### Adjusting the biaxial strain in the (0001) plane to set the mean nearest-neighbour distance of Ti2BrN (P-6m2)

In this section, the biaxial strain in the (0001) plane was sought at which the mean nearest-neighbour distance of Ti2BrN (P-6m2) reached 2.3119 Å to within 0.0020 Å. The runs were made with PET-OMat-S in UPET 0.3.1. Calculations could be performed at -2, -1, 0, +1 and +2 %, and at these settings alone.

The search began at 0 %, where the value came out at 2.3230 Å. The current result was too high. As stretching a crystal usually moves its atoms apart, the setting was moved to -2 %, where the value came out at 2.3020 Å. A straight line through the last two runs reached the target at about -1.1 %. The nearest available setting was -1 %, which gave 2.3122 Å. With this value inside the tolerance, the search was complete after three runs.

The following table gathers all the runs in the order in which they were made.

| strain (%) | mean nearest-neighbour distance (Å) |
|---|---|
| 0 | 2.3230 |
| -2 | 2.3020 |
| -1 | 2.3122 |